At what pressure does the band gap of ZnCd2S3 (Imm2) reach 1.256 eV, within 0.010 eV? Calculations with PBE in VASP 6.6.1 answer this. Calculations can be done for 0, 1.5, 3 and 6 GPa and for no other setting.

We start at 1.5 GPa and get 1.294 eV.

The result lies above the target. Which way to move is not yet clear, so a second run follows at 0 GPa. It gives 1.230 eV. The search ends without a match. The target, 1.256 eV, lies between the results for 0 GPa and 1.5 GPa, and both miss the tolerance. Closest: 0 GPa, giving 1.230 eV. Linear interpolation puts the target near 0.6 GPa.